## Band gap of ZrS2 (P2_1/c) and the share of S replaced by Se required for a given value

At what share of S replaced by Se does the band gap of ZrS2 (P2_1/c) reach 1.32 eV, within 0.02 eV? Calculations with HSE06 in VASP are used to answer this. Before these calculations, the structures were relaxed with r2SCAN. Only the settings 0, 37.5, 62.5, 75 and 100 % may be used for the runs.

The initial run is made at 0 % and gives 1.50 eV.

At the extreme setting used first, the value was too high. This leaves only the settings on one side to be tried. The run at 37.5 % gives 1.33 eV.

The result meets the target within the tolerance, and the search stops here, after two runs.